The question is which of 11 crystals of space group C2/m has a formation energy of −0.62 eV/atom, within 0.08 eV/atom. I answer it by calculating the candidates one after another with PBE in VASP.

Earlier calculations already provide the mean nearest-neighbour distance of each candidate. I list these values here.

| candidate | mean nearest-neighbour distance (Å) |
|---|---|
| Si4Ge3 | 2.506 |
| AlCuIr | 2.524 |
| NiIrSi4 | 2.374 |
| Sc4GeO8 | 1.990 |
| Sc2Al2GaN5 | 2.077 |
| As4TeSeO4 | 2.020 |
| Mg9Zn2CdO12 | 2.105 |
| YSc2Al2N5 | 2.143 |
| TaW3Si8 | 2.634 |
| CoMo2S4 | 2.332 |
| Mg3Sn2PbSe6 | 2.848 |

Earlier results for crystals of space group C2/m show that those with a larger mean nearest-neighbour distance mostly have a higher formation energy, and I used this to guide my choice.

The first candidate is Si4Ge3, with a formation energy of 0.39 eV/atom. Since the result is too high, I moved to YSc2Al2N5, whose mean nearest-neighbour distance is smaller at 2.143 Å. The result is −1.44 eV/atom. A straight line through the last two results puts the target at a mean nearest-neighbour distance of about 2.306 Å. Of the remaining candidates, CoMo2S4 comes nearest (2.332 Å), and it gives −0.62 eV/atom. This crystal meets the target of −0.62 eV/atom, and I stopped the search here.